The task is to find, among 11 crystals of space group Im-3, a crystal whose formation energy is -0.62 eV/atom within 0.08 eV/atom. I run PBE+U in VASP 6.6.1 for one candidate after another.

Below is the mean atomic mass of all candidates, known before the search.

```
candidate    mean atomic mass (u)
GdFe4As12                      75
Mn3ZnNi4O12                    33
CaV3Rh4O12                     40
TmAl4Ni3O12                    32
Eu12Rh6Pb                     139
CaMn3Ni4O12                    32
NaMn3Ru4O12                    39
LiCr4Ni3O12                    29
GdFe4Sb12                     108
ErCr7O12                       36
PrMn4Fe3O12                    36
```

Earlier results for crystals of space group Im-3 show that those with a higher mean atomic mass mostly have a higher formation energy. I use this to choose the next candidate. I begin the search with PrMn4Fe3O12 and obtain -2.01 eV/atom. This is too low, so I take a crystal with a higher mean atomic mass next: GdFe4Sb12, whose mean atomic mass is 108 u. It gives -0.17 eV/atom. Too high. The next candidate should have a lower mean atomic mass, so I pick GdFe4As12 (75 u), which gives -0.36 eV/atom. This is too high, so I take a crystal with a lower mean atomic mass next: CaV3Rh4O12, whose mean atomic mass is 40 u. It gives -1.81 eV/atom. After four runs, I have not found the crystal I am looking for. The results so far and the rule that guided the search put its mean atomic mass between 40 u and 75 u, but none of the candidates I have not yet tried falls in that range. The closest result was for GdFe4As12, at -0.36 eV/atom.